CoPtSi2 (P2_1): matching a target density by adjusting the biaxial strain in the (010) plane

We want to find the biaxial strain in the (010) plane that brings the density of CoPtSi2 (P2_1) to 10.235 g/cm³, give or take 0.008 g/cm³, using PET-OMAD-S in UPET. Runs can be done at 0, +0.75, +1.5 and +2.25 %, but not at any setting in between or beyond.

The first run, at 0 %, gives 10.391 g/cm³.

Physics helps here: stretching a crystal usually lowers its density. As the current value is too high, we move to +1.5 %. The result is 10.291 g/cm³.

A straight line through the last two runs reaches the target at about +2.34 %. The nearest available setting is +2.25 %, which gives 10.235 g/cm³.

This result is close enough, so no further runs are needed.

The runs discussed so far are summarised below in the order they were done.

```
strain (%)  density (g/cm³)
0                    10.391
1.5                  10.291
2.25                 10.235
```